Target for this search: a band gap of 1.25 eV, within 0.10 eV, among 13 crystals that contain magnesium. The candidates are calculated one by one with optB88-vdW in VASP 6.6.1. The table below lists the mean nearest-neighbour distance of the candidates, taken from previous calculations.

```
candidate	structure	mean nearest-neighbour distance (Å)
LaMg3	Fm-3m	3.23
Mg2Si	antifluorite	2.75
Mg2Pt	antifluorite	2.71
MgAg	CsCl type	2.87
MgGeN2	Pna2_1	1.94
MgSiAs2	I-42d	2.45
Mg2Hg2TeSe2S	Pm	2.59
MgTiO3	R3c	1.90
MgPb3	Cu3Au type	3.46
MgAs2O6	C2/m	1.75
MgSe	P4_2/mnm	2.56
MgCdTe2	R3m	2.82
MgPd	CsCl type	2.74
```

Previous results for crystals that contain magnesium point to an opposing tendency, namely that a larger mean nearest-neighbour distance mostly accompanies a smaller band gap. This informs the choice.

For Mg2Si, the first candidate, the calculation gave 0.33 eV.

The value lies below the target. The next calculation was for MgSiAs2, which has a smaller mean nearest-neighbour distance (2.45 Å), and the result was 1.32 eV.

The result matches the target of 1.25 eV, so this is the crystal that was looked for. The search took two runs.